To find the pressure at which Zn (hcp) has a lattice parameter a of 2.529 Å (within 0.003 Å), I ran r2SCAN calculations in GPAW 26.7.0. Only 0, 4, 8 and 12 GPa are available as settings for the runs.

The first run, at 8 GPa, gives 2.547 Å. So far the value is too high. The next setting follows from the fact that pressure usually shortens the lattice parameters, which points to 12 GPa. Its result is 2.528 Å. That result is within the tolerance of the target, which ends the search. An interpolation between the runs puts the exact value of 2.529 Å at roughly 11.79 GPa.